Calculations with mBJ in VASP 6.6.1 were used to find which of 14 crystals of four elements has an effective hole mass of 2.62 mₑ, within 0.09 mₑ. We calculated one candidate at a time. The crystal structures had been relaxed beforehand with a different method, r2SCAN.

Previous calculations give the band gap of all candidates. They are summarised in the table that follows.

| candidate | band gap (eV) |
|---|---|
| La2Lu2N3F3 (Pm) | 2.56 |
| CaCdSn2O6 (R3) | 3.73 |
| YInCd2O5 (P6_3/mmc) | 2.70 |
| KScZr2O6 (Amm2) | 4.43 |
| MgZn2CdO4 (R3m) | 1.95 |
| CaAlSbO (P6_3mc) | 1.92 |
| Si5Ge2PbC4 (R3) | 0.64 |
| Li4GeCO6 (C2) | 6.71 |
| Cd3Hg3SeS5 (P3m1) | 1.15 |
| YScB4N6 (Cm) | 2.96 |
| Sr2TaAlO6 (P4/mmm) | 2.28 |
| LaSc3Al4O12 (Im-3m) | 2.43 |
| Si5Ge2SnC4 (R3) | 1.14 |
| Mg2GaAgS4 (Pmn2_1) | 3.43 |

The search is guided by a trend seen in earlier results for crystals of four elements. In these, a larger band gap is mostly accompanied by a larger effective hole mass.

MgZn2CdO4 was calculated first and gave an effective hole mass of 1.22 mₑ. To raise the result, the next candidate needed a larger band gap. KScZr2O6, with 4.43 eV, gave 2.16 mₑ. The value was too low. The next candidate, Li4GeCO6, has a larger band gap of 6.71 eV, and it gave 2.71 mₑ. It is therefore the crystal that was looked for. The search required three runs.